Task: find the biaxial strain in the (100) plane at which YC2 (I4/mmm) has a volume per atom of 14.35 Å³, give or take 0.03 Å³. Each run uses PBE in VASP. Runs are only possible at 0, +1, +2 and +3 %.

Run one, at +1 %, returns 14.15 Å³. The result so far is too low. Physics gives a guide here: stretching a crystal usually gives it more volume. Following it, we choose +2 % and obtain 14.36 Å³. The target is met, so the search finishes.